For NbO2 (C2/m), the strain along [001] under uniaxial stress is sought at which the volume per atom comes to 13.674 Å³ within 0.010 Å³. The runs use PBE in the unnamed code. Calculations are available only at the following settings: -4.5, -3, -1.5 and 0 %.

The search begins at 0 %, with a result of 13.762 Å³. The result is too high, and because stretching a crystal usually gives it more volume, the next setting is -3 %. It yields 13.578 Å³. By a linear estimate, the target lies at about -1.4 %. The next run uses the nearest available setting, -1.5 %, and gives 13.670 Å³. This is within the tolerance, which ends the search after three runs.